# Which of the crystals that contain selenium comes closest to a target volume per atom

Among 12 crystals that contain selenium, which one reaches a volume per atom of 29.3 Å³, within 0.2 Å³? Candidates are calculated one by one with Stillinger-Weber in LAMMPS 22 Jul 2025.

The mean atomic mass is already known for every candidate, as listed below.

```
candidate,structure,mean atomic mass (u)
Hg5TeSe4,Imm2,145
Zn5Te2SeS2,C222_1,73
ZnCd3Se4,P-43m,90
Zn3SeS2,I-4m2,57
ZnHgTeSe,R3m,118
Hg4TeSeS2,Cm,134
Zn2Cd2TeSe2S,R3m,84
Hg5Te4Se,Imm2,159
Hg5TeSe2S2,C222,135
Hg6Se5S,Cm,136
Zn4Te2SeS,P-42m,78
Cd3SeS2,P31m,80
```

Going by earlier results for crystals that contain selenium, those with a higher mean atomic mass mostly have a larger volume per atom. This guides which one to try.

First up is Hg5Te4Se, which gives 32.5 Å³.

Since the result is above the target, I picked ZnHgTeSe, with a lower mean atomic mass of 118 u, and got 27.7 Å³.

Based on a straight line through the previous two results, a mean atomic mass of about 132 u should do it. That makes Hg4TeSeS2 (134 u) the best choice left, and it gives 27.8 Å³.

The value falls short, so the choice falls on Hg5TeSe4, which has a higher mean atomic mass of 145 u. It gives 29.2 Å³.

With that, the search is over, since this crystal meets the target within tolerance.